Calculations with r2SCAN in VASP are used to answer one question: at which biaxial strain in the (001) plane does GaBAs2 (P-4m2) reach a minimum direct gap of 0.964 eV, within 0.002 eV? The available settings are limited to -2.4, -1.2, 0, +1.2 and +2.4 %. Other settings cannot be computed.

A first calculation at 0 % gives 0.959 eV. Too low. Since one run gives no direction, the next run is at +1.2 %, and it yields 0.913 eV. We moved in the wrong direction. So the next run goes to the other side, to -1.2 %, which gives 0.964 eV. The result lies within the tolerance, so no further runs are needed.